**Search among crystals that contain fluorine for a set minimum direct gap**

Which of these 16 crystals that contain fluorine has a minimum direct gap of 4.12 eV, within 0.20 eV? We calculate the minimum direct gap one candidate at a time, using revPBE in SIESTA. The table lists the known mean atomic mass of each candidate.

| candidate | structure | mean atomic mass (u) |
|---|---|---|
| CsNaF2 | R-3m | 48.47 |
| MgF2 | P4_2/mnm | 20.77 |
| CuPbOF | P4/nmm | 76.44 |
| CaSnF6 | R-3 | 34.10 |
| CsAuF2 | R-3m | 91.97 |
| ZnF2 | P4_2/mnm | 34.46 |
| Na2YAuF6 | Fm-3m | 44.58 |
| PdPbF4 | I4/mcm | 64.94 |
| MgZnF4 | Cmmm | 27.61 |
| ScF3 | R-3c | 25.49 |
| SrPdF4 | I4/mcm | 45.01 |
| CaF2 | Pmc2_1 | 26.02 |
| HfTiN2F2 | P-4m2 | 48.73 |
| CdF2 | P4_2/mnm | 50.14 |
| BaPdF4 | I4/mcm | 53.29 |
| CsCuF2 | R-3m | 58.61 |

Earlier results on crystals that contain fluorine are used here. In that group, the minimum direct gap is mostly smaller where the mean atomic mass is higher. The first run is on CaSnF6. It gives 4.96 eV. Too high, so we look for a higher mean atomic mass. Na2YAuF6 has 44.58 u. It gives 1.40 eV. The last two results, on a straight line, point to a mean atomic mass of about 36.57 u. ZnF2 (34.46 u) is nearest and gives 4.10 eV. The target was 4.12 eV. This crystal meets it, so the search stops.